## Matching a target ionisation energy across films that contain aluminium

This search asks which of 9 films that contain aluminium has an ionisation energy of 8.801 eV, within 0.200 eV. We calculate the ionisation energy with r2SCAN in VASP, one candidate at a time. The calculations start from structures already relaxed with PBEsol.

From earlier calculations, the band gap of every candidate is known:

```json
[
  {"candidate": "AlPO4(001)", "crystal structure": "P2_1", "film": "4.5 Å", "band gap (eV)": 6.4},
  {"candidate": "YScAlN3(11-20)", "crystal structure": "P3m1", "film": "9.5 Å", "band gap (eV)": 1.3},
  {"candidate": "Al2B2PN3(010)", "crystal structure": "Cm", "film": "4.0 Å", "band gap (eV)": 1.0},
  {"candidate": "AlBiO3(11-20)", "crystal structure": "R3c", "film": "8.0 Å", "band gap (eV)": 2.4},
  {"candidate": "Sc2AlN3(100)", "crystal structure": "C2/m", "film": "9.2 Å", "band gap (eV)": 1.2},
  {"candidate": "Al2PN(11-20)", "crystal structure": "P3m1", "film": "3.5 Å", "band gap (eV)": 3.0},
  {"candidate": "AlHO2(010)", "crystal structure": "Pnma", "film": "4.3 Å", "band gap (eV)": 4.6},
  {"candidate": "AlInO3(11-20)", "crystal structure": "R3m", "film": "9.7 Å", "band gap (eV)": 1.9},
  {"candidate": "Al5As2P3(11-20)", "crystal structure": "R3m", "film": "5.9 Å", "band gap (eV)": 0.6}
]
```

Earlier results for films that contain aluminium show that those with a larger band gap mostly have a higher ionisation energy. This guides the choice among the candidates. The first candidate is Al5As2P3(11-20), with an ionisation energy of 5.686 eV. That is too low, so the next candidate has a larger band gap: AlHO2(010), at 4.6 eV. It gives 8.867 eV. This crystal reaches the target of 8.801 eV within the tolerance, and the search stops.